Finding a target formation energy among crystals of space group R-3m

The task: among 10 crystals of space group R-3m, find one with a formation energy of -2.428 eV/atom, within 0.070 eV/atom. Each candidate is calculated in turn with rSCAN in VASP. The table lists the known mean atomic mass of each candidate:

```
candidate  mean atomic mass (u)
TaMo2B6                    48.6
RbTaN2                     73.6
ZrGeO4                     38.0
Ba2NCl                     81.0
W3Mo                      161.9
AgW3                      164.8
HgPbS2                    118.0
NiCu                       61.1
HgPbTe2                   165.7
HgPbSe2                   141.4
```

The choice is guided by earlier results. In crystals of space group R-3m, a higher mean atomic mass mostly comes with a higher formation energy. The first candidate is AgW3. Its formation energy comes out at 0.518 eV/atom. The value is above the target. Next is ZrGeO4, with a lower mean atomic mass of 38.0 u. It gives -2.422 eV/atom. Close enough. This is the crystal with a result near -2.428 eV/atom, and no more candidates are needed.